Finding the pressure that gives NiPt2Ge2 (Amm2) a set lattice parameter a

Goal: a lattice parameter a of 7.4424 Å ± 0.0006 Å for NiPt2Ge2 (Amm2), by varying the pressure. Calculations: PET-OMAD-S, UPET. The available settings are 0, 2.5, 5 and 7.5 GPa, and no others.

At 0 GPa: 7.4400 Å.

With the extreme setting the value is too low, which leaves settings on one side only. 2.5 GPa comes next and gives 7.4427 Å.

This is within the tolerance of the target, so the search ends.

By interpolation, exactly 7.4424 Å corresponds to about 2.22 GPa.